At which biaxial strain in the (0001) plane does the band gap of TiSiC2 (P3m1) reach 0.768 eV, within 0.010 eV? Calculations with LDA in CP2K answer this question. Only the following settings are available for the runs: -2.4, -1.2, 0 and +1.2 %.

The search begins at 0 %, which gives 0.947 eV. With the value above the target and only one run so far, a second run at +1.2 % is needed. It yields 0.993 eV. Since the last step moved away from the target, the search turns to -2.4 % on the other side, which gives 0.774 eV. Since the result falls within the tolerance of the target, the search ends.